**A prescribed electron affinity for Zn2Cd2TeSe3 (Cm) and the thickness of a film with (010) faces required to reach it**

The aim is to find the thickness of a film with (010) faces that brings the electron affinity of Zn2Cd2TeSe3 (Cm) to 3.46 eV, within 0.03 eV. This is done by a sequence of calculations with PBEsol in GPAW. The settings open to calculation are restricted to 4.2, 6.3, 8.4 and 10.5 Å.

The starting point is 8.4 Å, for which 3.97 eV is found.

The value obtained is too high. To establish which way to go, a further run is carried out at 6.3 Å, which yields 3.83 eV.

A further step in the same direction is needed, and the run at 4.2 Å gives 3.45 eV.

The tolerance is thereby met, and no further runs are needed.